Finding the biaxial strain in the (0001) plane that gives WMoSeS3 (P3m1) a target maximum zone-centre phonon frequency without LO shift

The target is a maximum zone-centre phonon frequency without LO shift of 448.3 cm⁻¹ for WMoSeS3 (P3m1), with a tolerance of 1.0 cm⁻¹. We vary the biaxial strain in the (0001) plane and compute each setting with PBE+D3(BJ) in VASP. The setup permits runs at -3, -1.5, 0, +1.5 and +3 %. No intermediate or further settings enter the calculation.

We begin with a run at 0 %. It gives 442.5 cm⁻¹. We are below the target and do not yet know the direction, so we probe −1.5 %. The result is 447.9 cm⁻¹. The value falls within the tolerance. We stop the search.